### Determination of the pressure at which CoMo2 (fluorite) attains a specified lattice parameter a

This entry documents a search for the pressure at which CoMo2 (fluorite) attains a lattice parameter a of 5.644 Å (tolerance 0.002 Å), using PBEsol in VASP. Calculations are available only at the following settings: 0, 1.5, 3, 4.5 and 6 GPa.

The first run, at 0 GPa, gives 5.668 Å. As pressure usually shortens the lattice parameters, and the value obtained so far was too high, the search continued with 1.5 GPa. The result was 5.656 Å. On a straight line through the last two results, the target lies at approximately 3.0 GPa. At 3 GPa, the closest available setting, the value is 5.644 Å. The result is close enough to 5.644 Å, so no further runs are needed. The search took three runs.

All of the runs described in this section appear in the table below, ordered as they were performed.

| pressure (GPa) | a (Å) |
|---|---|
| 0 | 5.668 |
| 1.5 | 5.656 |
| 3 | 5.644 |